Search over biaxial strain in the (110) plane for a target strain normal to the plane in Ba2ZrSnO6 (P4/mmm)

Goal: find the biaxial strain in the (110) plane at which the strain normal to the plane of Ba2ZrSnO6 (P4/mmm) reaches 1.588 %, within 0.100 %. We run rigid-ion Morse calculations in LAMMPS. The setup allows runs at -2.4, -1.2, +1.2 and +2.4 % and at no other settings.

We begin with +2.4 %, which yields -1.318 %. The current value is too low. Because a crystal that is stretched in a plane usually gets thinner across it, the search continues with +1.2 % and gets -0.686 %. The linear estimate from the last two runs points to -3.1 %. We run at -2.4 %, the closest setting we have, and get 1.568 %. This is within the tolerance, so the search stops here.